## Picking a crystal from crystals that contain lithium by its minimum direct gap

Among 13 crystals that contain lithium, I wanted one with a minimum direct gap of 1.541 eV, to within 0.200 eV. The minimum direct gap was calculated with LDA in VASP for one candidate at a time. Known mean atomic mass of the candidates:

| candidate | structure | mean atomic mass (u) |
|---|---|---|
| Li2LuCl5 | I4/m | 45.76 |
| Li2TaSbO6 | C2/m | 41.26 |
| KLiTa2O6 | Pmm2 | 50.39 |
| LiAsO3 | R-3 | 25.97 |
| Li2SO3 | Cc | 15.66 |
| Li2TaVO6 | C2/m | 34.18 |
| RbLiPb2Cl6 | P4/mmm | 71.95 |
| LiInSe2 | I4/mcm | 69.93 |
| Li2HfMoO6 | R-3 | 38.43 |
| LiF | wurtzite | 12.97 |
| KLiTaNbO6 | R3 | 41.59 |
| LiLaTi2O6 | Pmm2 | 33.76 |
| LiCl | rock salt | 21.20 |

The choice follows a trend seen earlier among crystals that contain lithium, where a higher mean atomic mass mostly goes with a smaller minimum direct gap.

I started with Li2HfMoO6, which gives 2.433 eV. Too high. I moved to Li2LuCl5, whose mean atomic mass is higher at 45.76 u, and got 4.713 eV. For Li2LuCl5 the value went the wrong way despite its mean atomic mass. The rule of thumb does not hold every time, and I carried on. Since the result is above the target, I picked RbLiPb2Cl6, with a higher mean atomic mass of 71.95 u. Its result is 1.538 eV. That is close enough to 1.541 eV, so the search ends with this crystal.